Goal: the strain along [11-20] under uniaxial stress at which the minimum direct gap of Mo2TeSe3 (P3m1) reaches 1.737 eV, within 0.005 eV. Calculations use HSE06@PBE in GPAW. Geometry relaxation was done separately, using PBE+D3(BJ). Calculations can be done for -1, -0.5, 0, +0.5 and +1 % and for no other settings.

Starting point: -0.5 %. Result: 1.715 eV. Below target. With one point the trend is unknown, so -1 % is tried next. Result: 1.739 eV. This is close enough. The search is complete after two runs. Exactly 1.737 eV corresponds to about -0.958 %, interpolated between runs.